Target volume per atom of ZrNbSiGe (Pmm2) and the pressure that yields it

The aim is to find the pressure that brings the volume per atom of ZrNbSiGe (Pmm2) to 17.093 Å³, within 0.060 Å³. We answer this with MACE-MPA-0 in MACE. The available settings are limited to 0, 3, 6 and 12 GPa.

The search begins at 0 GPa, which gives 17.430 Å³. The current value is too high. Since pressure lowers the volume per atom, the next run uses 3 GPa and gives 17.088 Å³. This lies within the tolerance of the target, and the search ends here. Interpolation between the runs gives about 2.96 GPa as the setting for exactly 17.093 Å³.